**Share of N replaced by As as a handle on the mean nearest-neighbour distance of GaN (wurtzite)**

For GaN (wurtzite), the task is to tune the share of N replaced by As until the mean nearest-neighbour distance is 2.043 Å to within 0.010 Å. The calculations were done with SOGGA in VASP. The calculations can only be done at 0, 33.3, 50, 83.3 and 100 %. Any answer has to come from that set.

First run: 83.3 %, giving 2.230 Å.

The value is above the target, but a single run doesn't show the direction. A second run at 100 % gives 2.440 Å.

Wrong direction. Going to the other side, at 50 %, gives 2.077 Å.

Right direction, not enough distance. Going further to 33.3 % gives 2.041 Å.

That's within the tolerance, so the search is done.

Between the calculated settings, interpolation puts exactly 2.043 Å at around 34.2 %.